## Screening crystals that contain nickel for a target density

We search 12 crystals that contain nickel for a density of 7.57 g/cm³. The tolerance is 0.20 g/cm³. Candidates are calculated one after the other with PBEsol in VASP.

For each candidate, the known mean atomic mass is given below.

```
candidate,mean atomic mass (u)
Fe3Ni (Fm-3m),57
Co2NiRuSi8 (C2/m),42
Co2Ni2Pd (R-3m),68
NiPd2Rh (Pmm2),94
Zr2HfTi3Al2Ni (Amm2),69
Ni7RuSi4 (C2/m),52
CoNi2Cu2 (R-3m),61
Mn2Co2Ni3Pd (Pmm2),64
FeCo3Ni (Cm),58
Fe2CoNi (Pmma),57
CoNiPdPt (Pm),105
In3Co3Ni2Pd4 (P3m1),89
```

The choice follows a trend from earlier results for crystals that contain nickel: where the mean atomic mass is higher, the density is mostly higher. We start with CoNi2Cu2. It gives 9.39 g/cm³. Too high, so a crystal with a lower mean atomic mass is tried: Co2NiRuSi8, at 42 u, which gives 5.29 g/cm³. A straight line through the last two results puts the target at a mean atomic mass of about 53 u. Of the remaining candidates, Ni7RuSi4 comes nearest, at 52 u. It gives 7.89 g/cm³. The search ended without a match. The results so far and the search rule place the wanted mean atomic mass between 42 u and 52 u. No untried candidate falls in that range. The closest result was that of Ni7RuSi4, at 7.89 g/cm³.